Candidates for a target refractive index at 589 nm among crystals of space group R-3

Sought: a crystal, out of 10 crystals of space group R-3, whose refractive index at 589 nm is within 0.050 of 2.247. Method: PBEsol. Program: VASP 6.6.1. One candidate per run.

Values of the minimum direct gap from earlier calculations are given for each candidate in the table below.

| candidate | minimum direct gap (eV) |
|---|---|
| MgSiO3 | 6.14 |
| La2AlInO6 | 4.29 |
| VCuO3 | 0.69 |
| Ba2BiSbO6 | 2.70 |
| La2ScAlO6 | 4.43 |
| LiVO3 | 2.60 |
| VAgO3 | 1.39 |
| La2AlGaO6 | 4.35 |
| VAuO3 | 0.44 |
| Ba2TaBiO6 | 2.48 |

The selection uses a trend seen in earlier results for crystals of space group R-3: a larger minimum direct gap mostly comes with a lower refractive index at 589 nm.

1. First, Ba2TaBiO6 is calculated, giving 2.610.
2. Too high. Moving to a larger minimum direct gap, La2AlInO6 (4.29 eV) is calculated next and gives 2.282.

This crystal satisfies the tolerance for the target value 2.247, which ends the search after two runs.